My aim was a crystal with a minimum direct gap of 0.85 eV, within 0.05 eV, chosen from 10 films that contain tin. I calculated each candidate's minimum direct gap in turn with PBEsol in VASP 6.6.1. The table below lists the mean nearest-neighbour distance for every candidate, taken from earlier calculations.

| candidate | crystal structure | film | mean nearest-neighbour distance (Å) |
|---|---|---|---|
| Sn2TeSe(11-20) | R-3m | 8.6 Å | 2.82 |
| CdSnP2(11-20) | R3m | 4.2 Å | 2.45 |
| Al2CdSnSb4(010) | Cm | 11.2 Å | 2.69 |
| ZnSnSb2(11-20) | R3m | 4.4 Å | 2.66 |
| ZnSnO3(001) | C2/m | 15.1 Å | 1.97 |
| ZnSn2O5(001) | Cmcm | 10.3 Å | 1.99 |
| Sn4PbSe5(110) | I4/mmm | 12.0 Å | 2.80 |
| HfSnO4(110) | I4_1md | 4.8 Å | 1.97 |
| SnGeSiC(11-20) | R3m | 3.7 Å | 2.00 |
| GeSnO4(100) | P-42_1m | 9.2 Å | 1.90 |

Among films that contain tin, earlier results suggest that a larger mean nearest-neighbour distance mostly goes with a smaller minimum direct gap. That gave me a way to choose.

First up is ZnSnO3(001), with a minimum direct gap of 1.74 eV.

The result is above the target, so I picked CdSnP2(11-20), whose mean nearest-neighbour distance is larger at 2.45 Å. It gives 1.44 eV.

That is too high, so next comes a crystal with a larger mean nearest-neighbour distance: Sn4PbSe5(110), with 2.80 Å. It gives 0.40 eV.

The linear estimate from the last two results is a mean nearest-neighbour distance of about 2.65 Å. ZnSnSb2(11-20), with 2.66 Å, is nearest among those left and gives 0.80 eV.

This crystal fits the target of 0.85 eV, and I stopped there after four runs.